The aim is to find the biaxial strain in the (0001) plane giving AlN (wurtzite) a minimum direct gap of 4.14 eV, accurate to 0.04 eV. Each run is an LDA calculation in CP2K. Any answer must be taken from the settings that can actually be run, which are -2, -1, 0, +1 and +2 %.

A first calculation at 0 % yields 4.58 eV. That is too high, and a single run does not show which way to go, so a second run is made at +1 %. It gives 4.36 eV. Drawing a straight line through the last two results puts the target at roughly +2.0 %. We therefore run at +2 %, the closest setting available, and get 4.15 eV. That is close enough to the target of 4.14 eV, and the search stops after three runs.